For ScS (rock salt), we search for the strain along [110] under uniaxial stress that brings the Drude plasma energy to 6.49 eV, accepting any result within 0.01 eV. All runs use PBE in VASP 6.6.1. Runs are available at 0, +0.75, +1.5 and +2.25 % and at no other settings.

The search opens with a run at +1.5 %, which gives 6.44 eV. The value lies below the target. One point does not show the direction of change, so we try +0.75 % next and get 6.49 eV. With this result inside the tolerance, we stop after two runs.